This section shows how the pressure needed for a lattice parameter c of 13.7493 Å in MgZnGeSnO6 (R3) can be found by calculation. We accept a deviation of 0.0100 Å and use MACE-MPA-0+D3(BJ) in MACE. In the present case, a calculation can be run at 0, 2, 4 and 6 GPa only.

The first run, at 0 GPa, gives 13.9859 Å. The value so far is too high. We know that pressure usually shortens the lattice parameters, so the next setting to try is 2 GPa. It gives 13.9000 Å. A straight line through the last two results reaches the target at about 5.5 GPa. The nearest available setting is 6 GPa, which gives 13.7465 Å. The value agrees with the target of 13.7493 Å within the tolerance, which concludes the search after three runs.